Finding a target Debye temperature among crystals of space group C222

Using PET-OMat-S in UPET, we calculate the Debye temperature of candidates from a set of 13 crystals of space group C222, one at a time, until one lies within 10.0 K of 403.5 K. From earlier calculations we already know the volume per atom of every candidate. The values are collected here:

| candidate | volume per atom (Å³) |
|---|---|
| Hf3TaSi8 | 15.809 |
| ZnCd3PbTe4Se | 35.838 |
| MgZnCd3Te4Se | 33.240 |
| NiCuSn8 | 24.145 |
| Ga6AsP5 | 21.324 |
| HfTiNb2Ge8 | 16.772 |
| Zr3TiSi4Ge4 | 17.020 |
| Nb2CrSi6 | 13.897 |
| NiAuSn8 | 24.984 |
| TaNbV2O8 | 12.851 |
| NiAgSn8 | 25.106 |
| Hf3NbSi8 | 15.820 |
| Lu2FeNi3B4C2 | 10.561 |

For crystals of space group C222, earlier results suggest that the volume per atom and the Debye temperature move in opposite directions: a larger volume per atom mostly means a lower Debye temperature. The choice of candidate follows this rule.

The search begins with Hf3NbSi8. Its Debye temperature is 479.7 K.

To bring the result down, we choose Ga6AsP5, whose volume per atom of 21.324 Å³ is larger. Its result is 399.5 K.

This is the one we were looking for, found after two runs.